Finding the pressure that gives BeS (zinc blende) the wanted lattice parameter a

Here we search for the pressure at which the lattice parameter a of BeS (zinc blende) equals 4.77 Å to within 0.01 Å, using revPBE in Quantum ESPRESSO. We can only run the calculation at 0, 3, 6, 9 and 12 GPa.

We start at 0 GPa, which gives 4.91 Å.

The value so far is too high. Since pressure usually shortens the lattice parameters, the next setting to try is 3 GPa, which gave 4.86 Å.

A straight line through the last two runs reaches the target at about 8.4 GPa. The nearest available setting is 9 GPa, which gives 4.77 Å.

That falls within the tolerance, which finishes the search after three runs.

Below is the full list of runs described so far, in the order in which they were made.

| pressure (GPa) | a (Å) |
|---|---|
| 0 | 4.91 |
| 3 | 4.86 |
| 9 | 4.77 |